# Search among crystals that contain tin for a given band gap

Among 10 crystals that contain tin, a crystal with a band gap of 1.48 eV is sought, within a tolerance of 0.09 eV. Each candidate is calculated in turn, with MS2 in VASP. All calculations start from geometries relaxed with r2SCAN.

The following table gives the known mean atomic mass of each candidate.

```
candidate           mean atomic mass (u)
SnGeSiC (Cm)                        57.9
InCuSn2O6 (R3)                      51.2
Ge3Sn3N8 (R-3m)                     49.0
CaSn3 (Cu3Au type)                  99.1
ZrSnS4 (I-4m2)                      56.4
Hf3Mo3Sn2 (R32)                    132.6
Sr2HfSnO6 (P4/mbm)                  56.8
GeSn3Pb4 (P2)                      157.2
RbSn2Sb3O12 (R-3)                   48.9
Lu2SnTe (I-42d)                    149.1
```

Previous results for crystals that contain tin point to an opposing tendency, namely that a higher mean atomic mass mostly accompanies a smaller band gap. This informs the choice. First, InCuSn2O6 was calculated, giving 0.00 eV. The value lies below the target. The next calculation was for RbSn2Sb3O12, which has a lower mean atomic mass (48.9 u), and the result was 2.16 eV. The result exceeds the target. The next candidate is therefore Ge3Sn3N8, whose mean atomic mass is higher at 49.0 u. Its result was 0.72 eV. After three runs, no crystal meeting the condition has been found. The results and the search rule together place the mean atomic mass of the wanted crystal between 48.9 u and 49.0 u, a range that no remaining candidate occupies. Nearest to the target of 1.48 eV was RbSn2Sb3O12, with 2.16 eV.